# A target minimum direct gap among crystals that contain fluorine

The search here runs through 12 crystals that contain fluorine, looking for a minimum direct gap of 4.100 eV within 0.300 eV. Each candidate is calculated in turn with r2SCAN, using VASP. The structures themselves come from an earlier relaxation with PBEsol.

Known values of mean atomic mass for all candidates are collected below.

```
candidate	structure	mean atomic mass (u)
LuSF	R-3m	75.34
NaLi4F5	I4/mmm	14.57
NiF2	rutile	32.23
LuOF	R-3m	69.99
LuSeF	R-3m	90.98
SrF2	Pnma	41.87
Cs2IF	P4/mbm	102.93
CaPbF4	R-3m	53.88
KYF4	R-3m	34.00
Rb4AsF	R-3m	72.63
CaMnAsF	P4/nmm	47.23
LuTeF	R-3m	107.19
```

For crystals that contain fluorine, earlier calculations suggest that the minimum direct gap is mostly smaller when the mean atomic mass is higher. The choice of candidates follows that trend. Starting with KYF4, the calculation gives 8.028 eV. Above the target, then. Next in line is LuSF, chosen for its higher mean atomic mass of 75.34 u, and it gives 3.573 eV. Joining the last two results with a straight line points to a mean atomic mass of roughly 70.45 u. That makes LuOF, with 69.99 u, the next choice. It returns 4.173 eV. This crystal fits, and the search ends here.